Among 10 crystals of space group R3, one is sought whose minimum direct gap equals 4.81 eV within 0.20 eV. The candidates are calculated one after the other with PBE+D3(BJ) in CP2K. All calculations use crystal structures that had previously been relaxed with PBEsol.

The table below lists the mean atomic mass of each candidate, which is already known.

```
candidate  mean atomic mass (u)
Al3GaO6                    24.7
Zn2SiSnO6                  37.4
Si3Ge3N8                   29.6
ZnCd5S6                    68.3
Ga2InN3                    49.4
Ga2InP3                    57.9
Si5SnC6                    27.6
Zn3TeO6                    42.0
Ga3InO6                    42.0
Mg2SiGeO6                  24.5
```

Among crystals of space group R3, the minimum direct gap has in earlier results mostly fallen as the mean atomic mass rises, and the search is guided accordingly.

The first candidate is Si5SnC6, whose minimum direct gap comes out as 2.84 eV. As the value falls short of the target, the next candidate should have a lower mean atomic mass. This is Mg2SiGeO6, at 24.5 u, which gives 4.75 eV. Mg2SiGeO6 meets the target with 4.75 eV, after two runs in total.